Which of 13 crystals of space group C2/m has an effective electron mass of 0.321 mₑ, within 0.030 mₑ? We calculate the effective electron mass one candidate at a time with LDA in GPAW 26.7.0. The geometries used here come from earlier relaxations with PBE+D3(BJ). Earlier calculations give the minimum direct gap of each candidate, listed below.

```
candidate,minimum direct gap (eV)
AgPH2O2,2.5
LiPH2O2,4.9
ZnCd2Cl6,3.5
As2Se3,0.6
Mg2ZnCl6,4.5
GaAgBr4,1.0
In2SeS,0.7
GaAuBr4,1.5
MgZnCl4,4.2
Ga3SeS2,1.0
MgCdH4O4,2.7
InAuBr4,0.4
PtSnS4,1.1
```

We are guided by a trend from earlier results for crystals of space group C2/m: a larger minimum direct gap mostly comes with a larger effective electron mass.

Starting with In2SeS, we obtain an effective electron mass of 0.238 mₑ.

Since the value falls short, we try PtSnS4, whose minimum direct gap is larger at 1.1 eV. It gives 0.386 mₑ.

The result is above the target. Next is GaAgBr4, with a smaller minimum direct gap of 1.0 eV, giving 0.312 mₑ.

The search ends here, since this crystal is the one that matches 0.321 mₑ.